At which pressure does the lattice parameter c of W4MoN5 (Cm) reach 5.75 Å, within 0.01 Å? We answer this with r2SCAN calculations in VASP 6.6.1. The calculations can be set up for the following settings and no others: 0, 4, 8 and 12 GPa.

The search begins at 8 GPa, with a result of 5.70 Å. The value so far is too low. Since pressure usually shortens the lattice parameters, the next run uses 0 GPa. It gives 5.75 Å. The result lies within the tolerance, and the target of 5.75 Å is met after two runs.